The question is which of 9 crystals of space group P2_1/c has a longitudinal speed of sound within 0.10 km/s of 7.62 km/s. Calculations with MACE-MPA-0 in MACE are made for one candidate after another.

The mean nearest-neighbour distance of each candidate is known from earlier calculations. The following table lists these values.

| candidate | mean nearest-neighbour distance (Å) |
|---|---|
| HfVO4 | 1.97 |
| TaRuO4 | 2.03 |
| TaPO | 2.18 |
| Ti2SiGe | 2.49 |
| HfTaO4 | 2.05 |
| SiSnSe4 | 2.51 |
| YNbO4 | 2.04 |
| NbAlO4 | 1.91 |
| HfNbO4 | 2.07 |

The choice of candidates rests on earlier results for crystals of space group P2_1/c. In these, the longitudinal speed of sound is mostly lower where the mean nearest-neighbour distance is larger.

Beginning with HfTaO4, the calculated longitudinal speed of sound is 5.62 km/s.

A result that is too low calls for a smaller mean nearest-neighbour distance. The candidate NbAlO4 has 1.91 Å. It yields 8.50 km/s.

A straight line through the last two points indicates a mean nearest-neighbour distance of about 1.95 Å, and HfVO4, whose mean nearest-neighbour distance of 1.97 Å is the nearest among the rest, returns 7.00 km/s.

The three runs did not yield a crystal that meets the target of 7.62 km/s. On the basis of the results and the search rule, such a crystal would have a mean nearest-neighbour distance between 1.91 Å and 1.97 Å. There is no remaining candidate in that range. The closest value obtained was 7.00 km/s, for HfVO4.